We have 11 crystals that contain indium and want one with a minimum direct gap of 5.35 eV, allowing 0.10 eV. Calculations with HSE06 in VASP 6.6.1 are made for one candidate at a time. We did not relax the structures with the same method: that step had already been done with r2SCAN. The table below lists the mean atomic mass of each candidate, which is already known.

\begin{tabular}{lrr}
\hline
candidate & structure & mean atomic mass (u) \\
\hline
InTlTe2 & I4/mcm & 144 \\
ZnIn2SnO6 & R3 & 51 \\
GaIn4Sb4As & Cm & 109 \\
LaSc6InN8 & C2/m & 40 \\
AlInAsP & P3m1 & 62 \\
In2O3 & R3m & 56 \\
LuScIn2N4 & P2/m & 63 \\
Ga2In4As3P3 & P3m1 & 76 \\
Al7InN8 & P-3m1 & 26 \\
In2Pb2O5 & Ima2 & 80 \\
In5SbAs3P & Cm & 95 \\
\hline
\end{tabular}

We let earlier results for crystals that contain indium guide the choice. In those, a higher mean atomic mass mostly came with a smaller minimum direct gap.

We begin with In5SbAs3P, for which the calculation gives 0.38 eV.

The value lies below the target. Moving to a lower mean atomic mass, we calculate Al7InN8, whose mean atomic mass is 26 u, and get 5.31 eV.

This value is within the tolerance, so this crystal is the one we wanted.